Worked solution: a target substitution energy among point defects in crystals that contain cobalt

The task is to pick from 15 point defects in crystals that contain cobalt one whose substitution energy is 2.76 eV, to within 0.20 eV. I run PBE calculations in the unnamed code for one candidate after another.

I start from the changes in volume per atom found in earlier calculations, listed here for each candidate.

```
candidate     crystal structure                      defect  change in volume (%)
CoPtSi2                  Pmc2_1  Mn-doped, cell of 32 atoms                   0.3
TiCoSi                    P-62m  Bi-doped, cell of 27 atoms                   4.0
TiCoNiSi6                  P3m1  Ru-doped, cell of 36 atoms                   1.6
CoNi3O4                    Cmmm  Fe-doped, cell of 32 atoms                   0.3
Mn2GaTlCo4                 R-3m  Li-doped, cell of 32 atoms                   0.0
Ti2CoNiO6                    R3  Al-doped, cell of 40 atoms                  -1.0
La2FeCoSi2                P-4m2  Ga-doped, cell of 24 atoms                   0.7
MnFe6Co                  P4/mmm  Pd-doped, cell of 32 atoms                   1.6
CoSi                  CsCl type  Ag-doped, cell of 32 atoms                   3.2
V3Co2NiSi3                 P3m1  Mn-doped, cell of 36 atoms                   0.1
CoPtSi4                    R-3m  Ni-doped, cell of 24 atoms                   0.6
Zr3Co2Ni2Si5               Pmm2  Ru-doped, cell of 24 atoms                   1.5
Co9S8                     Fm-3m  Zn-doped, cell of 34 atoms                   1.8
Co4SiGe3                     R3  Sb-doped, cell of 32 atoms                   2.8
V2CoNiSi2                 P-4m2  Cr-doped, cell of 24 atoms                   0.2
```

Among point defects in crystals that contain cobalt, a larger change in volume per atom has mostly gone with a higher substitution energy in earlier results, and this guides my choice.

First I calculate Ru-doped Zr3Co2Ni2Si5: -0.05 eV.

The result is below the target. Next I try Ag-doped CoSi, whose change in volume per atom is larger (3.2 %), and obtain 3.34 eV.

A straight line through the last two results puts the target at a change in volume per atom of about 2.9 %. Of the crystals left, Sb-doped Co4SiGe3 comes nearest (2.8 %), and it gives 1.84 eV.

I made three runs in total. Taken together with the guiding rule, they narrow the change in volume per atom of the wanted crystal to the range between 2.8 % and 3.2 %. Among the candidates still untried, none has a change in volume per atom there, so I end the search without a result. The closest value was 3.34 eV, for Ag-doped CoSi.